## TiNbPb2O6 (P4/mmm): which pressure gave the mean nearest-neighbour distance we were after

We wanted to find the pressure at which TiNbPb2O6 (P4/mmm) had a mean nearest-neighbour distance of 2.127 Å, give or take 0.002 Å. For that we ran PBEsol in Quantum ESPRESSO. Only the settings 0, 2.5, 5 and 10 GPa are admissible for the calculations.

To begin with we ran at 5 GPa, and the result was 2.112 Å. Since pressure usually brings the atoms closer together, and our value was too low, we went to 2.5 GPa next. It came out at 2.121 Å. Joining the last two results with a straight line pointed to about 0.8 GPa for the target. The run at 0 GPa, the nearest available setting, gave 2.130 Å. In the end no setting worked. The target of 2.127 Å lay between the results for 0 GPa and 2.5 GPa, which were neighbours, but neither result fell within the tolerance. The closer one was 0 GPa, with 2.130 Å. A straight line between the two results reached the target at about 0.8 GPa.

To keep track, we put all of those runs into one table, in the order we ran them.

| pressure (GPa) | mean nearest-neighbour distance (Å) |
|---|---|
| 5 | 2.112 |
| 2.5 | 2.121 |
| 0 | 2.130 |